**Finding the pressure at which MgAl2C2 (P-3m1) reaches a target lattice thermal conductivity at 300 K**

The goal is a lattice thermal conductivity at 300 K of 21.2 W/(m K) for MgAl2C2 (P-3m1), within 0.3 W/(m K), by adjusting the pressure. The runs below were done with PBEsol in VASP. The set of settings is fixed at 0, 2, 4 and 8 GPa, and runs outside that set are not possible.

I started at 8 GPa, which gives 24.3 W/(m K). The first run used a setting at one end of the range, and its value came out too high. That leaves only the settings on one side, so the next run uses 4 GPa. It gives 21.2 W/(m K). That is within tolerance of the target, so the search stops here.